This example shows how to search 10 mercury vacancies for a defect formation energy of 1.49 eV, to within 0.05 eV, by calculating the defect formation energy of one candidate at a time with PBEsol in Quantum ESPRESSO.

Earlier calculations provide the following values of the maximum shift of a host atom for the candidates.

| candidate | crystal structure | defect | max. shift of a host atom (Å) |
|---|---|---|---|
| Zn2CdHg3Te6 | P3m1 | Hg vacancy (site 1 of 3), cell of 35 atoms | 0.36 |
| HgPbS2 | R3m | Hg vacancy, cell of 27 atoms | 1.04 |
| TiHg4GeSe8 | C2 | Hg vacancy (site 2 of 3), cell of 27 atoms | 1.36 |
| CdHg3Se4 | P-42m | Hg vacancy (site 2 of 2), −0.5% biaxial strain in the (001) plane, cell of 31 atoms | 0.28 |
| Hg6Te5Se | P3m1 | Hg vacancy (site 2 of 6), cell of 35 atoms | 0.32 |
| Cd2HgS3 | I-4m2 | Hg vacancy, +1% biaxial strain in the (001) plane, cell of 29 atoms | 0.16 |
| Cd3Hg3Se4S2 | P3m1 | Hg vacancy (site 1 of 3), cell of 35 atoms | 0.28 |
| MgCdHgTe3 | Imm2 | Hg vacancy, cell of 29 atoms | 0.37 |
| Cd2HgTe3 | I-4m2 | Hg vacancy, cell of 29 atoms | 0.32 |
| CdHgS2 | P-4m2 | Hg vacancy, cell of 31 atoms | 0.17 |

We can use earlier results for mercury vacancies here: those with a larger maximum shift of a host atom mostly have a lower defect formation energy, so this guides the choice.

We start with the Hg vacancy in Cd2HgS3, whose defect formation energy comes out as 2.91 eV.

The result is above the target, so the next candidate should have a larger maximum shift of a host atom. We choose the Hg vacancy in TiHg4GeSe8, with 1.36 Å, and get 1.51 eV.

The result is near enough to 1.49 eV, and this crystal is the one we wanted.